Task: find which of 10 crystals that contain cadmium has a transverse speed of sound of 1.58 km/s, within 0.03 km/s. The transverse speed of sound is calculated for one candidate at a time, with PBEsol in the unnamed code.

From earlier calculations, the mean nearest-neighbour distance of every candidate is known. It is listed below.

```
candidate    structure  mean nearest-neighbour distance (Å)
Li2CdSiTe4       I-42m                                2.603
SrCd2F6          P-3m1                                2.327
Cd4Hg2SeS5        P3m1                                2.537
Sr2CdSe2F2       P-4m2                                2.543
CdPb3Te2Se2        R3m                                3.024
Cd3HgSe3S          R3m                                2.576
Mg2Cd2TeS3         R3m                                2.509
CdHg4S5          I-4m2                                2.538
Zn3CdAs8          C222                                2.482
CdSnO3             R3c                                2.084
```

The choice follows a trend seen in earlier results. For crystals that contain cadmium, those with a larger mean nearest-neighbour distance mostly have a lower transverse speed of sound.

Start: Zn3CdAs8, with a transverse speed of sound of 2.17 km/s. Too high, so we look for a larger mean nearest-neighbour distance. Li2CdSiTe4 has 2.603 Å. It gives 1.49 km/s. By a straight line through the last two results, the target lies near 2.587 Å in mean nearest-neighbour distance. Cd3HgSe3S is closest at 2.576 Å. It gives 1.59 km/s. This is the crystal that was looked for. The search ends after three runs.